Using PBEsol in Quantum ESPRESSO 7.5, we look for the share of La replaced by Sc at which La (fcc) has a mean nearest-neighbour distance of 3.589 Å, give or take 0.020 Å. The workflow can run calculations only at 0, 25, 50, 75 and 100 %.

Our first setting is 75 %. The result is 3.336 Å. The value is too low. With only one run we cannot tell the direction, so we try 50 % next and get 3.375 Å. Still short of the target after a step in the right direction, we go on to 25 %. The result is 3.544 Å. The result moved toward the target without reaching it, so the next run goes further, to 0 %, and gives 3.642 Å. The search ends without a setting inside the tolerance. The target of 3.589 Å falls between the results of 0 % and 25 %, two neighbouring settings, but neither lands close enough. The better of them is 25 %, at 3.544 Å. Linear interpolation between the two results gives about 14 % for the target.

Here is the full list of runs, kept in the same order as they were made.

```
share replaced (%)  mean nearest-neighbour distance (Å)
75                                                3.336
50                                                3.375
25                                                3.544
0                                                 3.642
```